## A wanted surface energy for HfNiSi (half-Heusler) by adjusting the thickness of a film with (110) faces

Sought: the thickness of a film with (110) faces that brings the surface energy of HfNiSi (half-Heusler) to 2.388 J/m², within 0.007 J/m². Each run uses PBEsol in Quantum ESPRESSO. Only the settings 4, 6.1, 8.1 and 10.1 Å are available for calculation, and no values in between can be run.

A first run at 10.1 Å yields 2.524 J/m². The opening run, at the extreme setting, gave a value above the target. That leaves settings on a single side, and 8.1 Å came next, with a result of 2.522 J/m².

The last step went the right way but not far enough, so 6.1 Å comes next. It gives 2.521 J/m². Right direction, too small a step. The next run, at 4 Å, gives 2.386 J/m². That result is within the tolerance, and the search stops after four runs.